We want the pressure at which NaAu2 (cubic Laves) has a mean nearest-neighbour distance of 2.92 Å, give or take 0.01 Å. The runs below use PET-MAD-S 1.6 in UPET 0.3.1. For this one, runs can be done at 0, 2.5, 5, 7.5 and 10 GPa and nowhere in between.

Starting at 0 GPa, the run gives 2.94 Å. At this point the result is too high. The physics helps here: pressure usually brings the atoms closer together. So 2.5 GPa is the sensible next step, and it returns 2.91 Å. The result is within the tolerance around the target, which ends the search after two runs.